For SrBi2O6 (P-31m), the biaxial strain in the (10-10) plane is varied until the minimum direct gap is 2.00 eV within 0.01 eV. Each run is an r2SCAN+SOC calculation in the unnamed plane-wave code. The settings open to us are limited to 0, +1.5, +3 and +4.5 %.

First run at 0 % gives 2.04 eV. +1.5 % comes next, because the first run, made at an extreme setting, gave too high a value and left settings on one side only. Result: 2.00 eV. The search ends with this run, as the result lies within the tolerance.